Search over the share of Cu replaced by Al for a specified lattice parameter a in SrCuO2 (P4/mmm)

For SrCuO2 (P4/mmm), we look for the share of Cu replaced by Al giving a lattice parameter a of 3.9512 Å, accepting results within 0.0010 Å. The calculations use PET-OMat-S in UPET. Only the settings 0, 8.33, 12.5 and 25 % are available for runs in this workflow.

A first calculation at 12.5 % returns 3.9565 Å. The result exceeds the target. To establish the direction, a further run is made at 8.33 %, returning 3.9534 Å. This moves towards the target without reaching it. Continuing in the same direction, 0 % gives 3.9472 Å. No setting meets the tolerance. The target of 3.9512 Å lies between the results for the neighbouring settings 0 % and 8.33 %, but neither is close enough. The nearer is 8.33 %, at 3.9534 Å. A straight line between the two results reaches the target at about 5.4 %.